The search is among 10 crystals that contain tin. The target is a density of 4.10 g/cm³, within 0.10 g/cm³. Calculations are made singly, with revPBE in GPAW. The mean atomic mass is already known for each candidate. It is listed below.

| candidate | structure | mean atomic mass (u) |
|---|---|---|
| Si5Ge6Sn | P-4m2 | 57.9 |
| SiSnC2 | P-4m2 | 42.7 |
| Ge3Sn4 | C2/m | 99.0 |
| SnO2 | fluorite | 50.2 |
| PtSn | NiAs type | 156.9 |
| Sn2TeSe | R-3m | 111.0 |
| MgSnSe2 | P4/mmm | 75.2 |
| SnPbTeSe | R3m | 133.1 |
| Mg3Sn | Cu3Au type | 47.9 |
| SnO2 | I4_1/amd | 50.2 |

It has been found for crystals that contain tin that, where the mean atomic mass is higher, the density is mostly higher as well. This guides the search.

The search begins with Ge3Sn4. It gives 6.31 g/cm³. Too high a value is found. Next comes Si5Ge6Sn, whose mean atomic mass is lower, at 57.9 u. The result is 4.07 g/cm³. This crystal meets the requirement. The search is finished after two runs.